Which of 9 crystals that contain cadmium has a minimum direct gap of 3.339 eV, within 0.090 eV? Candidates are calculated one after another with HSE06 in the unnamed plane-wave code. The table lists the mean nearest-neighbour distance for each candidate, known from earlier calculations.

```
candidate   structure  mean nearest-neighbour distance (Å)
CdSiAs2         I-42d                                2.437
Cd4HgTe4Se        R3m                                2.784
Cd4HgTe4Se       Imm2                                2.770
Cd2Si2AsP3         C2                                2.345
CdS               R3m                                2.548
CdSiN2         Pna2_1                                1.869
Mg2ZnCdSe4      I-42m                                2.525
Zn4CdTe4Se       Imm2                                2.605
MgCdS2          P-4m2                                2.478
```

Among crystals that contain cadmium, a larger mean nearest-neighbour distance has mostly gone with a smaller minimum direct gap in earlier results, and the search uses this to choose.

1. The first candidate is Cd4HgTe4Se (R3m), with a minimum direct gap of 0.770 eV.
2. With the result too low, Cd2Si2AsP3 is chosen for its smaller mean nearest-neighbour distance of 2.345 Å. It returns 1.919 eV.
3. Since the result falls short of the target, CdSiN2 follows, its mean nearest-neighbour distance being smaller at 1.869 Å. The result is 3.378 eV.

The search ends here, since this crystal meets the target of 3.339 eV.